Calculations with PBEsol in ABINIT are carried out at several settings of pressure in order to determine where the volume per atom of Al2BN3 (P3m1) reaches 8.606 Å³, within 0.020 Å³. The set of admissible settings is restricted to 0, 3, 6, 9 and 12 GPa.

A first calculation is carried out at 3 GPa. It gives 8.908 Å³. At this stage the result is too high. It is known that pressure lowers the volume per atom. The search therefore moves to 9 GPa, where the calculated value is 8.698 Å³.

The straight line through the two latest results crosses the target at about 11.6 GPa. Accordingly, the next run is made at 12 GPa, the closest available setting. It gives 8.601 Å³. As this lies within the tolerance, the search terminates here.